Calculations with PBE+D3(BJ) in VASP are used to determine the biaxial strain in the (0001) plane at which GaS (P6_3/mmc) attains a maximum zone-centre phonon frequency without LO shift of 340 cm⁻¹, to within 1 cm⁻¹. The search is confined to the settings 0, +1.5, +3 and +4.5 %, since these are the only ones at which a run can be made.

The search opens with a run at +4.5 %, which gives 330 cm⁻¹.

The search began at an end of the available settings, where the result proved too low. With every remaining option on the opposite side, the natural next step was +1.5 %, and it produced 349 cm⁻¹.

Taking the last two results as lying on a straight line gives an estimate of about +2.9 % for the target. The closest setting available is +3 %, where the calculation gives 339 cm⁻¹.

This lies within the tolerance, and the search ends here.

A complete record of the runs, listed in the order of their execution, is given in the table below.

\begin{tabular}{lr}
\hline
strain (\%) & max. phonon at Γ, no LO shift (cm⁻¹) \\
\hline
4.5 & 330 \\
1.5 & 349 \\
3 & 339 \\
\hline
\end{tabular}